The target for SiGe5 (P3m1) is a mean nearest-neighbour distance of 2.4765 Å, within 0.0010 Å. The setting to find is the biaxial strain in the (11-20) plane, and PBE calculations in GPAW are used for it. The available settings are 0, +0.75, +1.5 and +2.25 %, and no others.

A first run at 0 % comes out at 2.4604 Å.

The value so far is too low. Since stretching a crystal usually moves its atoms apart, the next setting to try is +1.5 %. It gives 2.4771 Å.

That is within the tolerance, so the search stops here.